# Matching a desired minimum direct gap across crystals that contain silicon

We sought which of 10 crystals that contain silicon has a minimum direct gap of 5.1 eV, within 0.2 eV, calculating the minimum direct gap one candidate at a time with PBE0 in the unnamed code. The geometries were taken from earlier relaxations performed with PBEsol. Each candidate's mean atomic mass, known in advance, is listed below.

| candidate | mean atomic mass (u) |
|---|---|
| YSc2GaSiO8 (Cm) | 31 |
| SiGeO4 (C222_1) | 27 |
| Si2SnO6 (C222) | 30 |
| Si2Sn (I4_1/amd) | 58 |
| TiSiSn2O8 (P3m1) | 37 |
| Si3SnC4 (P3m1) | 31 |
| SiO2 (P4_12_12) | 20 |
| Ti2Pt2SiGe (R3m) | 98 |
| Mg2SiO4 (P-3m1) | 20 |
| SiGeSn2O8 (P1) | 39 |

Since earlier results for crystals that contain silicon show that a higher mean atomic mass mostly goes with a smaller minimum direct gap, the candidates are chosen with this in mind.

For the first candidate, SiO2, the calculation gives 8.1 eV. The value lies above the target, and the next candidate, Si2Sn, has a higher mean atomic mass of 58 u. It yields 1.3 eV. On a linear estimate, the target should be met at a mean atomic mass near 37 u. TiSiSn2O8, with a mean atomic mass of 37 u, is the nearest of the remaining crystals and gives 5.6 eV. On a linear estimate from the two most recent results, the target corresponds to a mean atomic mass near 39 u. The closest remaining candidate is SiGeSn2O8, at 39 u. Its result is 5.0 eV. This crystal is therefore the one that was looked for, and the search ends after four runs.